Calculations with PBE in CP2K are used to find at which biaxial strain in its plane the electron affinity of Hf3TiSe7S (single layer) equals 5.44 eV, within 0.01 eV. The geometries come from an earlier relaxation with PBEsol. Calculations are available only at 0, +1, +2 and +4 %.

The search begins at 0 %, which gives 5.40 eV. At the first setting, which lies at the edge of the range, the value was too low. The search continues on the only side left, with +1 %, and the result is 5.42 eV. A linear estimate from the two latest runs gives about +2.0 %. Running at +2 %, the closest available setting, yields 5.44 eV. The result is within the tolerance, and with that the search is complete after three runs.

Each of the runs described so far appears in the table below, in the order in which it was carried out.

```
strain (%)  electron affinity (eV)
0                             5.40
1                             5.42
2                             5.44
```